We search 16 crystals that contain indium for a band gap of 0.7 eV within 0.1 eV, calculating each candidate separately with PBE in SIESTA 5.4.2. All structures use geometries that PBEsol relaxed beforehand.

The following table gives the known mean atomic mass for all candidates.

```
candidate           mean atomic mass (u)
Li4InAgSi2 (R-3m)                   38.3
CrInO3 (Pnma)                       43.0
GaIn6P7 (R3m)                       69.7
YAlInN3 (Imm2)                      45.5
ScAl2InN4 (Imma)                    33.7
Ga3In3SbP5 (P31m)                   69.2
Sc4In2O9 (Cm)                       36.9
Al3InO6 (R-3)                       29.2
La6MgIn (P4/mmm)                   121.6
In2CdS4 (spinel)                    67.2
YGaInN3 (Imm2)                      52.6
InAu2As2P (P3m1)                   114.9
In4As2PN (Pm)                       81.8
Al2Ga5InN8 (P-42m)                  39.3
La2Al3In (Pmm2)                     78.9
In6SbAsP4 (Cm)                      84.1
```

In earlier results, crystals that contain indium whose mean atomic mass is higher mostly show a band gap that is smaller. The choice of candidates relies on this.

We start with In2CdS4, whose band gap comes out as 1.4 eV. The result exceeds the target. We pick In6SbAsP4, with a higher mean atomic mass of 84.1 u, and obtain 0.2 eV. A straight line through the last two results puts the target at a mean atomic mass of about 77.1 u. Among the remaining candidates, La2Al3In comes nearest (78.9 u), and it gives 0.0 eV. Contrary to the rule of thumb, La2Al3In moves the result away from the target, so the mean atomic mass does not tell the whole story. Since the value is too low, we move to a lower mean atomic mass and calculate Ga3In3SbP5 (69.2 u), which yields 0.9 eV. A linear estimate through the last two results gives a mean atomic mass of about 71.4 u for the target. GaIn6P7, at 69.7 u, comes closest among those left and yields 0.6 eV. With this result inside the tolerance, the search is complete.